The task was to find the strain along [110] under uniaxial stress that brought the mean nearest-neighbour distance of SrB6 (Pm-3m) to 1.8787 Å, within 0.0008 Å. Calculations were done with PBEsol in VASP 6.6.1. The search was limited to the settings for which runs were possible, namely -2.4, -1.6, -0.8 and 0 %.

At -2.4 %, the first result was 1.8734 Å. So far the value had been too low. As stretching a crystal usually moves its atoms apart, the search continued at -0.8 %, where the result was 1.8837 Å. From a straight line through the last two points, the target lay at about -1.58 %. The run at -1.6 %, the nearest setting, gave 1.8784 Å. That result lay close enough to the target of 1.8787 Å, so no further runs were made.